Which of these 8 crystals of three elements reaches a minimum direct gap of 2.224 eV, within 0.100 eV? Candidates are calculated singly with r2SCAN in VASP 6.6.1. Below, volume per atom for each candidate, taken from earlier calculations.

```
candidate	volume per atom (Å³)
SrMoO4 (I4_1/a)	14.67
Mg3ZnS4 (P4/mmm)	17.20
ZnIn2Se4 (spinel)	24.93
CaP2C (R-3m)	27.03
Rb4TeS (R-3m)	45.45
ZrHfSe4 (I-4m2)	26.73
LiPF6 (R-3)	10.48
Mg3Ti2O7 (Cmc2_1)	10.06
```

For crystals of three elements, earlier results show that those with a larger volume per atom mostly have a smaller minimum direct gap, so the choice follows volume per atom.

Candidate 1 is LiPF6, which gives 9.174 eV. The result is above the target, so we move to a larger volume per atom and take Rb4TeS, at 45.45 Å³. Result: 2.251 eV. This is the crystal sought, found after two runs.